### Adjusting the volume per atom of MgTi2O5 (Cmcm) by share of Ti replaced by Sn

We want to find the share of Ti replaced by Sn at which the volume per atom of MgTi2O5 (Cmcm) comes to 11.747 Å³, to within 0.090 Å³, and use SevenNet-l3i5 calculations in SevenNet 0.13.0 for this purpose. Runs exist for 0, 25, 50, 75 and 100 % and for no other settings, so the question has to be answered on this grid.

At 25 %, the starting point, the result is 12.151 Å³. That is too high, and a single run does not show which way to move, so a second run follows at 50 %. It gives 12.618 Å³. Drawing a straight line through the last two results, we expect the target near 3 %. We run the closest available setting, 0 %, and obtain 11.690 Å³. This agrees with the target within the tolerance, which concludes the search.